At which pressure does the volume per atom of TiMo (R-3m) come to 15.8 Å³, within 0.1 Å³? We find out with PBE in CP2K. We can run the calculation only at 0, 1.5, 3 and 6 GPa.

The search starts at 0 GPa, with a result of 16.4 Å³. Our current result is too high. Because pressure lowers the volume per atom, we choose 1.5 GPa next. That run gives 16.2 Å³. The last step goes the right way but not far enough. We move on to 3 GPa. It gives 16.1 Å³. Fit a straight line to the last two points. It predicts the target at about 7.5 GPa. At 6 GPa, the nearest setting, we obtain 15.8 Å³. The result is within the tolerance, so no further run is needed.